We want to find the strain along [001] under uniaxial stress that brings the density of InNi2Sb (Pmma) to 8.367 g/cm³, give or take 0.005 g/cm³, using PBE in VASP 6.6.1. Runs can be done at -2, -1, 0, +1 and +2 %, but not at any setting in between or beyond.

The first run, at 0 %, gives 8.344 g/cm³. Physics helps here: stretching a crystal usually lowers its density. As the current value is too low, we move to -2 %. The result is 8.395 g/cm³.

A linear estimate from the last two runs points to about -0.9 %. We use -1 %, the nearest setting we can run, and obtain 8.370 g/cm³. This lies within the tolerance, and we stop here after three runs.